How to find the pressure that gives Li2Te (antifluorite) a wanted volume per atom

At which pressure does the volume per atom of Li2Te (antifluorite) reach 22.71 Å³, within 0.07 Å³? We answer this with calculations using r2SCAN in VASP 6.6.1. Runs are available at 0, 0.5, 1 and 1.5 GPa and at no other settings.

To begin, we try 0 GPa. The result is 22.88 Å³. The result is too high, and pressure lowers the volume per atom. Following that, we choose 1 GPa for the next run and obtain 22.08 Å³. With the target between the runs at 0 GPa and 1 GPa, the natural next step is 0.5 GPa. There we obtain 22.52 Å³. No setting reaches the target within the tolerance. The target of 22.71 Å³ lies between the results for the neighbouring settings 0 GPa and 0.5 GPa, but neither result is close enough. The closest is 0 GPa, with 22.88 Å³. A straight line between the two results reaches the target at about 0.24 GPa.